This search concerns AlIr (CsCl type). We want its Fermi velocity to come to 4.78 ×10⁵ m/s, within 0.01 ×10⁵ m/s, by choosing the strain along [111] under uniaxial stress. Each setting is calculated with LDA in Quantum ESPRESSO 7.5. The runs are limited to -3, -2, -1 and 0 %.

The first run is at 0 %. It gives 4.74 ×10⁵ m/s. The first run used the setting at one end of the range, and its result was too low. Only settings on one side of it are left. The next run uses -2 %. It gives 4.84 ×10⁵ m/s. Draw a straight line through the last two results. It meets the target near -0.8 %. The closest setting we can use is -1 %, which gives 4.78 ×10⁵ m/s. The result agrees with 4.78 ×10⁵ m/s within the tolerance. The search ends after three runs.

The table below lists all runs described above, in the order in which they were made.

```
strain (%)  mean Fermi velocity (×10⁵ m/s)
0                                     4.74
-2                                    4.84
-1                                    4.78
```